Among 16 crystals that contain calcium, we look for one with a band gap of 1.63 eV, within 0.20 eV. The band gap is calculated for one candidate at a time with PBEsol in the unnamed plane-wave code. To guide the choice, the table below gives the mean atomic mass of each candidate, which is known in advance.

| candidate | structure | mean atomic mass (u) |
|---|---|---|
| CaHf2PbO6 | Imm2 | 70.03 |
| CaIr2 | cubic Laves | 141.51 |
| SrCa7 | P-6m2 | 46.02 |
| Ca2SiO4 | I4/mmm | 24.61 |
| CaPbH4 | Pmn2_1 | 41.88 |
| Ca2In3As3 | P4mm | 81.17 |
| SrCaHfTiO6 | Pmm2 | 45.00 |
| Ca2Al3As3 | P4mm | 48.23 |
| CaSnF6 | Fm-3m | 34.10 |
| CaSO4 | Pmn2_1 | 22.69 |
| Ca2SiGeN4 | I-4 | 29.61 |
| CaSeO4 | Cmcm | 30.51 |
| Ca2As2O7 | C2/m | 31.09 |
| Ca2TiSnO6 | Pmm2 | 34.27 |
| Ca2HfTiO6 | P4/mmm | 40.25 |
| Ca3ZrOsO7 | I4mm | 42.81 |

The choice of candidates is guided by what earlier results show for crystals that contain calcium: a higher mean atomic mass usually comes with a smaller band gap.

The calculation for CaSeO4, the first candidate, gives 3.72 eV. To bring the value down toward the target, we take Ca2Al3As3, with a higher mean atomic mass of 48.23 u. Its result is 0.00 eV. Joining the last two results with a straight line points to a mean atomic mass near 40.47 u. The closest remaining candidate is Ca2HfTiO6, at 40.25 u, which yields 1.69 eV. This is close enough to the target of 1.63 eV, so this crystal is the one the search was looking for, found after three runs.